# A target maximum zone-centre phonon frequency without LO shift among crystals of space group P-3m1 that contain carbon

Target: a maximum zone-centre phonon frequency without LO shift of 547.6 cm⁻¹, within 8.0 cm⁻¹. Candidates: 10 crystals of space group P-3m1 that contain carbon. Each is calculated in turn with SevenNet-l3i5, using SevenNet.

For all candidates, the mean atomic mass is already available:

```
candidate,mean atomic mass (u)
TaWC2,97
TaNbC2,74
Ta3Mo3Si2C4,78
Hf3V3Al6C10,44
Ti3V3Al2C4,33
Dy2CF2,75
Hf2TaC2N,96
HfMo2C3,68
Hf2AlC3,70
Zr2TaC2N,67
```

Earlier results for crystals of space group P-3m1 that contain carbon show that those with a higher mean atomic mass mostly have a lower maximum zone-centre phonon frequency without LO shift. This guides the choice.

First candidate: Dy2CF2, with 463.1 cm⁻¹. Since the value is too low, the next candidate has a lower mean atomic mass: Zr2TaC2N, with 67 u. Result: 580.7 cm⁻¹. The result is above the target. A higher mean atomic mass is needed, so TaNbC2 (74 u) comes next and gives 549.5 cm⁻¹. That is the crystal we were looking for, found after three runs.